Tuning the band gap of GeBi4Te7 (P-3m1) by biaxial strain in the (0001) plane

At which biaxial strain in the (0001) plane does GeBi4Te7 (P-3m1) have a band gap of 0.437 eV, within 0.006 eV? We answer this question with rev-vdW-DF2 calculations in VASP. Our runs are limited to the settings -1, -0.5, 0, +0.5 and +1 %.

At +1 %, our first run yields 0.331 eV.

I start at one end of the range, and the result falls short. This leaves settings on one side only. With 0 %, the value becomes 0.390 eV.

From a linear estimate based on the last two runs, we expect the target near -0.80 %. We run at -1 %, the closest available setting, and obtain 0.447 eV.

The runs at -1 % and 0 % fall on opposite sides of the target. We try -0.5 % in between and get 0.419 eV.

Settings -1 % and -0.5 % sit next to each other, and their results enclose 0.437 eV. Neither one is close enough, so the search ends without a match. The nearest result comes from -1 % (0.447 eV). Interpolating linearly between them gives about -0.82 %.